Matching a set mean nearest-neighbour distance for Cs2MnFeS4 (Imm2) by varying the biaxial strain in the (001) plane

At which biaxial strain in the (001) plane does the mean nearest-neighbour distance of Cs2MnFeS4 (Imm2) come to 2.4982 Å, within 0.0008 Å? Calculations with PET-OMat-S, run in UPET, are used to find out. Calculations are available only at -3, -2, -1 and 0 %.

A first run at 0 % yields 2.5092 Å.

At this stage the result is too high. It is known that stretching a crystal usually moves its atoms apart, so the search moved to −2 %, which gave 2.4982 Å. That is close enough to the target of 2.4982 Å, and the search stops after two runs.